In this search, the setting that changes is the share of Mg replaced by Zn, and the goal is a lattice parameter a of 4.20 Å for Mg2TeS (P3m1), within 0.01 Å. All runs use PET-OMAD-S in UPET 0.3.1. Only the following settings can be computed: 0, 33.3, 66.7, 83.3 and 100 %.

At 83.3 %, the starting point, the result is 4.06 Å.

That is too low, and a single run does not show which way to move, so a second run is made at 66.7 %. It gives 4.11 Å.

The last two points, joined by a straight line, suggest about 37 %. So the next run is at 33.3 %, the nearest setting, with a result of 4.20 Å.

The target of 4.20 Å has now been reached closely enough, and the search finishes after three runs.